Which of the crystals of space group Pmm2 that contain lead has the wanted minimum optical phonon frequency

This search looks among 11 crystals of space group Pmm2 that contain lead for a minimum optical phonon frequency of 27 cm⁻¹, within 2 cm⁻¹, calculating one candidate at a time with PET-OMat-S in UPET. From earlier calculations, the bulk modulus is known for every candidate:

| candidate | bulk modulus (GPa) |
|---|---|
| TiMnZnPb | 67.8 |
| Si5Ge2PbC4 | 123.3 |
| Y2Zn4CoPb4 | 57.8 |
| Ge5Pb3 | 38.5 |
| SiSn2Pb | 37.8 |
| CaTi2PbO6 | 68.5 |
| ZnPbSbP | 45.0 |
| NbFePb2O6 | 54.9 |
| Ge7Pb | 49.6 |
| GeSnPbC | 50.9 |
| Si5Pb3 | 49.2 |

Among crystals of space group Pmm2 that contain lead, a higher bulk modulus has mostly gone with a higher minimum optical phonon frequency in earlier results. The search uses this as a guide.

Starting with Si5Ge2PbC4, the minimum optical phonon frequency comes out as 72 cm⁻¹. TiMnZnPb follows, as its bulk modulus of 67.8 GPa is lower and the last result was too high. The result is 62 cm⁻¹. Since the result is too high, Ge5Pb3 is chosen for its lower bulk modulus (38.5 GPa). It gives 26 cm⁻¹. That value lies within the tolerance, and the search among crystals ends here after three runs.